**Search over strain along [001] under uniaxial stress for a target volume per atom in ZrNbO4 (P4/mmm)**

The strain along [001] under uniaxial stress is sought at which ZrNbO4 (P4/mmm) has a volume per atom of 11.08 Å³ (tolerance 0.01 Å³). Runs are done with PET-OMat-S in UPET. Only 0, +0.8, +1.6 and +2.4 % are available as settings for the runs.

Run 1 at 0 %: 10.95 Å³. The result so far is too low, and stretching a crystal usually gives it more volume. On that basis the search continues with +0.8 %, which returns 11.01 Å³. Fitting a straight line to the last two results puts the target near +1.73 %. A run at +1.6 %, the nearest available setting, yields 11.08 Å³. This is within tolerance of the target, and the search ends.